Searching films with (010) faces that contain arsenic for a given work function

Question: which of 10 films with (010) faces that contain arsenic has a work function of 4.67 eV, within 0.02 eV? Work function was calculated one candidate at a time with r2SCAN in VASP. The mean nearest-neighbour distance of each candidate is known from earlier calculations:

```
candidate        crystal structure    film  mean nearest-neighbour distance (Å)
TaNbAsP(010)                  Imm2   8.5 Å                                2.520
TaNbAs4(010)                    Cm   5.1 Å                                2.546
GaIn2Sb2As(010)               Imm2  11.4 Å                                2.778
TaNb3As2P2(010)                 Cm   8.4 Å                                2.485
TaAsO(010)                  P2_1/c  11.3 Å                                2.165
B3SbAs2(010)                  Imm2   5.2 Å                                2.101
ZnAsS(010)                    Pnma   5.5 Å                                2.334
IrAs2(010)                  P2_1/c   9.1 Å                                2.399
MoAsP(010)                  Cmc2_1  17.2 Å                                2.365
RuAs4(010)                  P2_1/c   5.1 Å                                2.415
```

For films with (010) faces that contain arsenic, previous results show a trend: larger mean nearest-neighbour distance, mostly smaller work function. The choice of candidates follows it.

1. Starting with IrAs2(010), the work function comes out as 4.98 eV.
2. The result is too high. TaNbAs4(010), whose mean nearest-neighbour distance is 2.546 Å and so larger, gives 4.49 eV.
3. Linear estimate from the last two points: mean nearest-neighbour distance about 2.492 Å. Nearest candidate left: TaNb3As2P2(010) at 2.485 Å. Result: 4.61 eV.
4. A linear estimate through the last two runs gives about 2.455 Å in mean nearest-neighbour distance. The closest candidate not yet run is RuAs4(010), at 2.415 Å. It gives 4.67 eV.

This crystal meets the target within the tolerance. Total: four runs.